The question was at which strain along [001] under uniaxial stress the volume per atom of InAuSn (Amm2) reached 24.479 Å³, within 0.010 Å³. It was answered with r2SCAN calculations in VASP. Runs were available for -2, -1, 0, +1 and +2 %, and only for these.

The search began at −1 %, which gave 24.384 Å³. 0 % was run next and gave 24.441 Å³. It lay on the side indicated by physics, since stretching a crystal usually gives it more volume and the value so far had been too low. The straight line through the last two points crossed the target at about +0.7 %. At +1 %, the nearest setting, the result was 24.508 Å³. No setting met the tolerance. The target of 24.479 Å³ lay between the results for the neighbouring settings 0 % and +1 %, but neither was close enough. The closest was +1 %, with 24.508 Å³, and a straight line between the two results reached the target at about +0.6 %.